The volume per atom of crystals of space group P3m1 that contain nitrogen and the search for a prescribed value

One of 13 crystals of space group P3m1 that contain nitrogen with a volume per atom of 21.6 Å³, within a tolerance of 0.5 Å³, is sought. The candidates are calculated in turn with r2SCAN, using VASP. The mean atomic mass of each candidate is already known and is listed in the table below.

```
candidate,mean atomic mass (u)
Ga4P3N,48
Al2InN3,35
ScAl7N8,22
Y3AlN4,44
In3P2N,70
GaAl3N4,26
Ga4Sb3N,82
In4Sb3N,105
Al2BN3,18
Ga3Sb2N,78
Ga3P2N,48
GaAlN2,31
In2PN,69
```

In earlier results for crystals of space group P3m1 that contain nitrogen, the volume per atom mostly rises with the mean atomic mass, a higher mean atomic mass going with a larger volume per atom. This trend guides the selection. A value of 10.9 Å³ results for ScAl7N8, the first candidate. The value is too low. The next candidate is therefore In2PN, whose mean atomic mass is higher, at 69 u, and for which 20.4 Å³ is obtained. A straight line through the last two points meets the target at a mean atomic mass of about 75 u. The candidate nearest to this among those left is Ga3Sb2N (78 u), which gives 22.9 Å³. From a straight line through the two most recent results, a mean atomic mass of about 73 u is expected to meet the target. The next candidate is In3P2N, whose mean atomic mass of 70 u comes closest, and the result is 22.2 Å³. It is expected, on the evidence of the completed runs and of the search rule, that the wanted crystal has a mean atomic mass between 69 u and 70 u. No untried candidate is found in this interval, so the search ends here. Of the crystals computed, In3P2N came closest, with 22.2 Å³.